The problem is to find which of 9 crystals of four elements has a bulk modulus of 62 GPa, within 6 GPa. The bulk modulus is calculated with PET-OMAD-S in UPET, for one candidate at a time.

For each candidate, the volume per atom has already been calculated. The table gives these values.

```
candidate            volume per atom (Å³)
AlGa2In3N6 (Cm)                      13.2
Ta3WSi4C8 (I-4m2)                    12.0
InBPN (R3m)                          13.7
Ga2In3As4P (Imm2)                    25.4
InAg9AuSn (P4mm)                     17.5
Mg2Cd4Te3Se3 (P3m1)                  30.6
CsPbBrCl2 (P4/mmm)                   37.1
Al3GaIn8P12 (P1)                     23.6
TiWSi2C4 (P3m1)                      11.6
```

Since earlier results for crystals of four elements show that a larger volume per atom mostly accompanies a lower bulk modulus, we let the volume per atom guide the choice.

The first calculation, for CsPbBrCl2, yields a bulk modulus of 22 GPa.

The value lies below the target, which points to a crystal with a smaller volume per atom. For Mg2Cd4Te3Se3, with 30.6 Å³, the result is 42 GPa.

Joining the last two results by a straight line, we expect the target at a volume per atom of roughly 24.1 Å³. Among the candidates left, Al3GaIn8P12 (23.6 Å³) is nearest, and its result is 70 GPa.

A straight line through the last two results puts the target at a volume per atom of about 25.6 Å³. Of the remaining candidates, Ga2In3As4P comes nearest (25.4 Å³), and it gives 59 GPa.

The value is within the tolerance of the target, and this crystal is the one sought.